**Locating the biaxial strain in the (0001) plane at which SrGaSiH (P3m1) attains a given phonon-limited hole mobility at 300 K**

At which biaxial strain in the (0001) plane does the phonon-limited hole mobility at 300 K of SrGaSiH (P3m1) come to 229 cm²/(V s), to within 2 cm²/(V s)? This question is addressed through PBEsol calculations carried out in Quantum ESPRESSO. Mobilities combine HSE06 bands (VASP) with GGA electron–phonon couplings (Quantum ESPRESSO). The runs are restricted to -2, -1, 0, +1 and +2 %, and no other settings are available.

The initial run was made at 0 % and produced 249 cm²/(V s). The value exceeds the target, but from one run it cannot be told which way to go. A second calculation at -2 % was carried out for this reason and yielded 222 cm²/(V s). The target is bracketed by the runs at -2 % and 0 %. An intermediate setting, -1 %, gives 228 cm²/(V s). The result is within the tolerance, so no further runs are required.